Question: at which share of Zn replaced by Mg does the density of Zn3Be2O5 (Imm2) reach 5.176 g/cm³, within 0.100 g/cm³? Calculations with PBEsol in VASP 6.6.1 answer it. The accessible settings are limited to 0, 33.3, 66.7 and 100 %.

A first run at 100 % yields 2.978 g/cm³. An extreme setting was tried first, and its value is too low. The search therefore moves to the remaining side, starting with 33.3 %, which yields 4.386 g/cm³. The step helped but did not reach the target. A run further on, at 0 %, yields 5.112 g/cm³. This lies within the tolerance of the target, so no further run is needed. Total: three runs.